This search looks for the pressure that gives ZnO (wurtzite) a lattice parameter c of 5.2342 Å, to within 0.0040 Å. Each run is a Tersoff calculation in LAMMPS. Runs can be made at 0, 2, 4, 6 and 8 GPa only.

A first calculation at 0 GPa yields 5.2565 Å. The last result was too high. In general, pressure usually shortens the lattice parameters. This led to 2 GPa as the next setting, with a result of 5.2332 Å. The value is within the tolerance of the target, so the search stopped.